## Finding the strain along [001] under uniaxial stress at which ZrSnS4 (P-4m2) reaches a target band gap

Our aim is to find the strain along [001] under uniaxial stress at which ZrSnS4 (P-4m2) has a band gap of 1.26 eV, within 0.01 eV. To this end we carry out a series of r2SCAN calculations in VASP. The only settings at which we can run the calculation are -3, -2, -1 and 0 %.

The search opens with a run at -3 %, which gives 1.35 eV.

A value that is too high at an end of the range tells us which way to go, since settings exist on one side only. The next step is -2 %, and this run gives 1.32 eV.

By a linear estimate from the last two runs, the target should lie at about 0.0 %. The run at 0 %, the nearest setting available, gives 1.26 eV.

Since this is within the tolerance of the target, the search ends at this point.